Tuning the density of CsGaS2 (C2/c) by biaxial strain in the (001) plane

This search looks for the biaxial strain in the (001) plane that gives CsGaS2 (C2/c) a density of 3.410 g/cm³, within 0.010 g/cm³. All runs use PBE in VASP. The choice is limited to -2.4, -1.2, 0, +1.2 and +2.4 %. Runs at other settings are not possible.

The first run is at -2.4 %. It gives 3.474 g/cm³. Current value: too high. Since stretching a crystal usually lowers its density, the search moves toward -1.2 %. The run at -1.2 % gives 3.413 g/cm³. The value is within the tolerance. The target was 3.410 g/cm³. Runs made: two runs.